The question here is which of 11 tin-doped crystals reaches a substitution energy of 0.513 eV, give or take 0.050 eV. We calculated the substitution energy one candidate at a time, using MACE-MPA-0 in MACE.

From earlier calculations we already know the change in volume per atom for every candidate. These values are shown here:

\begin{tabular}{lrrr}
\hline
candidate & crystal structure & defect & change in volume (\%) \\
\hline
Ga3InN4 & P3m1 & Sn-doped, cell of 32 atoms & 2.203 \\
GaIn5N6 & P31m & Sn-doped, cell of 36 atoms & -0.202 \\
ThTc2Si2 & I4/mmm & Sn-doped, +1.6\% biaxial strain in the (001) plane, cell of 25 atoms & 3.610 \\
HfPdSi & Pnma & Sn-doped, cell of 24 atoms & 2.476 \\
AlIn5As4P2 & Pmm2 & Sn-doped, cell of 24 atoms & 0.105 \\
AlPt3 & Cu3Au type & Sn-doped, cell of 32 atoms & 1.289 \\
Al2InSb3 & Cm & Sn-doped, cell of 24 atoms & 1.704 \\
AlAgO2 & P6\_3/mmc & Sn-doped, cell of 32 atoms & 3.847 \\
LiGaTe2 & R3m & Sn-doped, cell of 28 atoms & 2.494 \\
Al7Si & P4/mmm & Sn-doped, cell of 64 atoms & 1.520 \\
GaIn3SbP3 & R3m & Sn-doped, cell of 32 atoms & 1.517 \\
\hline
\end{tabular}

Our choice was guided by earlier results for tin-doped crystals, where those with a larger change in volume per atom mostly also have a higher substitution energy. First we calculated Sn-doped GaIn3SbP3: 0.811 eV. Since this is too high, the next candidate should have a smaller change in volume per atom. We chose Sn-doped AlPt3 (1.289 %) and got 1.236 eV. With Sn-doped AlPt3 the value moved the wrong way, even though the rule of thumb said otherwise. The change in volume per atom alone does not settle it, so we went on. Since the result lies above the target, I choose a candidate with a smaller change in volume per atom. It is Sn-doped AlIn5As4P2 (0.105 %), and the result is 0.698 eV. The result is too high. Sn-doped GaIn5N6, with a change in volume per atom of −0.202 %, is a candidate with a smaller change in volume per atom, and it gives 0.489 eV. Since this is within the tolerance of the target, we can stop here.